We want the biaxial strain in the (010) plane at which the volume per atom of Si2Ge7Sn3 (Cm) reaches 25.8 Å³, within 0.1 Å³. r2SCAN calculations in VASP 6.6.1 answer this. We restrict the search to the settings we can compute, which are -2, -1, 0, +1 and +2 %.

At +1 % the calculation gives 25.5 Å³. Physics points the way here: stretching a crystal usually gives it more volume. With the value too low, we pick +2 %. The result is 25.9 Å³. This is close enough. We end the search here. Between the runs, exactly 25.8 Å³ lies at about +1.75 %.